**GeSn2Te3 (P-3m1) and its volume per atom: a scan of biaxial strain in the (10-10) plane**

This entry records a search for the biaxial strain in the (10-10) plane that brings the volume per atom of GeSn2Te3 (P-3m1) to 29.308 Å³, with a tolerance of 0.040 Å³. Each run uses PBEsol in GPAW. Runs can be carried out at -0.8, 0, +0.8 and +1.6 %, and nowhere in between.

At −0.8 %, the first calculation gives 28.755 Å³. At this stage the result is too low. It is known that stretching a crystal usually gives it more volume, so the search moved to 0 %, which gave 29.034 Å³. The last two runs, joined by a straight line, reach the target at approximately +0.79 %. The next run is therefore at +0.8 %, which gives 29.314 Å³. This lies within the tolerance, so the search ends here.

The table below gives every run, in chronological order.

| strain (%) | volume per atom (Å³) |
|---|---|
| −0.8 | 28.755 |
| 0 | 29.034 |
| 0.8 | 29.314 |